# On the pressure required for a given mean nearest-neighbour distance of LiCoO2 (R-3m)

The aim is to find the pressure at which the mean nearest-neighbour distance of LiCoO2 (R-3m) equals 1.9363 Å, within a tolerance of 0.0020 Å. The calculations use PBEsol in VASP. The set of settings at which calculations were possible is limited to 0, 5, 10 and 15 GPa.

The starting point is 0 GPa, for which the calculation returns 1.9512 Å. The search has so far produced a value that is too high. As pressure usually brings the atoms closer together, the next run is made at 10 GPa, which returns 1.9225 Å. Drawing a straight line through the two most recent results suggests about 5.2 GPa. The run is therefore made at 5 GPa, the nearest available setting, and yields 1.9360 Å. The result is therefore within the tolerance, and the search concludes.